Determination of the pressure at which AlIn2Sb2P (C2/m) attains a target lattice parameter a

It was to be determined at which pressure the lattice parameter a of AlIn2Sb2P (C2/m) comes to 5.9704 Å within 0.0090 Å. Calculations were performed with UPET at the PET-MAD-S 1.6 level. Runs are available at 0, 2, 4 and 6 GPa only.

The first run, at 0 GPa, gave 6.1559 Å. A value that is too high has been obtained up to this point. Since pressure usually shortens the lattice parameters, the setting 4 GPa is selected next, and the result is 6.0165 Å.

A straight line through the last two runs reaches the target at about 5.3 GPa. The nearest available setting, 6 GPa, was used next and gave 5.9745 Å. The tolerance is met, and the search is concluded with three runs in total.

The following table lists every run in the sequence in which it was carried out.

| pressure (GPa) | a (Å) |
|---|---|
| 0 | 6.1559 |
| 4 | 6.0165 |
| 6 | 5.9745 |